### Share of Pd replaced by Rh needed for a given density of Pd (fcc)

For Pd (fcc), the share of Pd replaced by Rh is adjusted until the density comes to 11.98 g/cm³, within 0.03 g/cm³. The density is calculated with PBE in Quantum ESPRESSO 7.5. Runs are available only at 0, 25, 50, 75 and 100 %.

The first setting is 25 %. It gives 11.67 g/cm³. This is too low. One run does not show which way to go, so a second run is made at 0 %. It gives 11.52 g/cm³.

A linear estimate from the last two runs puts the target near 77 %. The closest setting is 75 %, which gives 11.97 g/cm³. This is within the tolerance of the target, so the search stops.